The target is an ionisation energy of 3.462 eV, within 0.200 eV, and the candidates are 10 films with (100) faces. Calculations with PBE in SIESTA 5.4.2 are run for one of them at a time. For each candidate the band gap is known from earlier calculations, and the values are as follows.

```
candidate      crystal structure    film  band gap (eV)
Sc2GeTe4(100)              I-4m2   8.9 Å            0.6
La4S3N2(100)                Pnnm  10.2 Å            1.1
Al2GaAs3(100)              I-4m2  10.0 Å            0.9
WO3(100)                  P4/ncc   8.0 Å            1.8
HfSnO4(100)                 Cmmm  13.7 Å            1.3
YSc5N6(100)                 C2/m   9.7 Å            0.4
HfWO4(100)                Pmn2_1   6.1 Å            0.3
CsAuBr3(100)              I4/mmm   7.9 Å            1.3
SrTiO3(100)               I4/mcm   8.3 Å            2.4
ZnSnO3(100)                 C2/m  12.6 Å            0.4
```

Earlier results for films with (100) faces show that those with a larger band gap mostly have a higher ionisation energy, and this guides the choice. For Al2GaAs3(100), the first candidate, the ionisation energy is 5.067 eV. We are above the target, so we move to a smaller band gap and take HfWO4(100) (0.3 eV). The result is 3.444 eV. So this is the crystal in question, and no further candidates need to be checked.